We now ask at which biaxial strain in the (010) plane the mean nearest-neighbour distance of CdHgTeSe (Pmm2) reaches 2.7044 Å, to within 0.0010 Å, and we answer this with calculations using r2SCAN in VASP. We should keep in mind that runs are possible only at -4.5, -3, -1.5 and 0 %.

The first run, at 0 %, gives 2.7240 Å. To correct a value that is too high, we use the fact that stretching a crystal usually moves its atoms apart. It points to -1.5 % as the next setting, for which we find 2.7136 Å. Fitting a straight line to the last two points, we expect the target at about -2.8 %, so the next run is at -3 %, the nearest available setting. It yields 2.7037 Å. The result therefore lies close enough to the target of 2.7044 Å, and we stop after three runs.